**Target ionisation energy among films with (010) faces**

This page records a search among 13 films with (010) faces for an ionisation energy of 4.99 eV, with a tolerance of 0.10 eV. Each candidate is calculated in turn with r2SCAN in GPAW. We already have the band gaps of all the candidates from earlier work:

```
candidate        crystal structure              film  band gap (eV)
SiSn(010)                     Imm2  11.1 Å, H-capped          0.938
Al3Sb2As(010)                 Imm2            19.1 Å          0.934
CuAsS(010)                    Pnma             5.6 Å          1.111
SiGeO4(010)                   Cmmm            12.3 Å          3.075
KCSN(010)                     Pbcm             9.9 Å          4.712
AlGa2As3(010)                 Imm2            18.1 Å          1.216
Na3In2CoO6(010)               C2/m             4.7 Å          0.800
ZrO2(010)                   P2_1/c            10.4 Å          2.474
PbCl2(010)                    Pnma             4.5 Å          3.718
GeSnSb2Te5(010)                 Cm             6.2 Å          0.952
Ge2Sb2Te5(010)                  Cm             6.0 Å          0.903
SiGe3(010)                    Imm2  13.1 Å, H-capped          0.713
Ge2TeSe(010)                    Cm            10.1 Å          0.932
```

Among films with (010) faces, a larger band gap has mostly gone with a higher ionisation energy in earlier results. We use this to choose the next candidate.

A first calculation, for Ge2Sb2Te5(010), yields an ionisation energy of 4.63 eV.

The result is too low. Choosing a larger band gap, we take AlGa2As3(010), whose band gap is 1.216 eV, and get 5.37 eV.

The linear estimate from the last two results is a band gap of about 1.055 eV. The closest remaining candidate is CuAsS(010), at 1.111 eV, which gives 5.01 eV.

This is the crystal we were looking for, so the search ends here.